Finding the biaxial strain in the (001) plane that gives Ba10Al10InBi (Pmm2) a target mean nearest-neighbour distance

The task is to find the biaxial strain in the (001) plane that gives Ba10Al10InBi (Pmm2) a mean nearest-neighbour distance of 3.1767 Å, to within 0.0006 Å. The runs use r2SCAN in the unnamed code. Calculations are available only at the following settings: 0, +0.8, +1.6 and +2.4 %.

A first calculation at +0.8 % yields 3.1827 Å. The value so far is too high. Since stretching a crystal usually moves its atoms apart, the next run moves to 0 %, which gives 3.1769 Å. With this value inside the tolerance, no further runs are needed.